Finding the biaxial strain in the (11-20) plane at which GaN (wurtzite) reaches a target density

At what biaxial strain in the (11-20) plane is the density of GaN (wurtzite) 6.11 g/cm³, to within 0.01 g/cm³? We find out with PBE+D3 calculations in VASP 6.6.1. Runs are possible only at -1.6, -0.8, 0, +0.8 and +1.6 %.

We start at 0 % and get 6.01 g/cm³. Because stretching a crystal usually lowers its density, a value that is too low calls for a step toward -1.6 %. That run yields 6.14 g/cm³. With the target between the values at -1.6 % and 0 %, the next setting is -0.8 %, between the two. It yields 6.07 g/cm³. No setting reaches 6.11 g/cm³ within the tolerance. -1.6 % and -0.8 % are neighbours, and their results bracket the target, but neither lies within the tolerance. The closest is -1.6 %, with 6.14 g/cm³. A straight line between the two results reaches 6.11 g/cm³ at about -1.26 %.